## Locating the strain along [100] under uniaxial stress at which Si3Sn6Pb (Cm) attains a target mean nearest-neighbour distance

At which strain along [100] under uniaxial stress does the mean nearest-neighbour distance of Si3Sn6Pb (Cm) come to 2.570 Å, within 0.001 Å? This question is addressed by PBEsol calculations performed with VASP. Runs are available exclusively at -4.5, -3, -1.5 and 0 %, and no intermediate settings were examined.

The search begins at -4.5 %, where the value is 2.563 Å.

The result to date is too low. It is established that stretching a crystal usually moves its atoms apart, so the search continues with -1.5 %, for which a value of 2.578 Å is obtained.

From a linear estimate through the last two points, the target should lie at roughly -3.1 %. At -3 %, the closest available setting, we obtain 2.570 Å.

This value meets the target within the tolerance, and no further calculations are required.